Among 10 crystals of space group Aem2, we look for a lattice parameter c of 9.06 Å, with a tolerance of 0.10 Å. The lattice parameter c is calculated with PBEsol in the unnamed plane-wave code, one crystal after another.

Below, each candidate is shown with its mean atomic mass, which is known beforehand.

```json
[
  {"candidate": "AlGa3SbAsP2", "mean atomic mass (u)": 61.85},
  {"candidate": "CdCu2SiSe4", "mean atomic mass (u)": 72.93},
  {"candidate": "Al2GaInN4", "mean atomic mass (u)": 36.82},
  {"candidate": "CdCu2SnTe4", "mean atomic mass (u)": 108.58},
  {"candidate": "CdCu2SiTe4", "mean atomic mass (u)": 97.25},
  {"candidate": "Li2HgSiSe4", "mean atomic mass (u)": 69.80},
  {"candidate": "ZnAu2SnSe4", "mean atomic mass (u)": 111.74},
  {"candidate": "AlGaAg2S4", "mean atomic mass (u)": 55.09},
  {"candidate": "Hf3TaSiGe", "mean atomic mass (u)": 136.19},
  {"candidate": "VMoSi2Ge2", "mean atomic mass (u)": 58.05}
]
```

Earlier work on crystals of space group Aem2 shows that their lattice parameters c mostly grow with their mean atomic masses, so the mean atomic mass of a candidate is a fair guide to its lattice parameter c.

Our first choice is ZnAu2SnSe4, with a result of 11.71 Å. The result is above the target. Next is AlGaAg2S4, with a lower mean atomic mass of 55.09 u, which gives 10.86 Å. This is too high, so we go to a crystal with a lower mean atomic mass: Al2GaInN4, whose mean atomic mass is 36.82 u. It gives 9.10 Å. So this is the crystal that matches the target of 9.06 Å, and the search ends.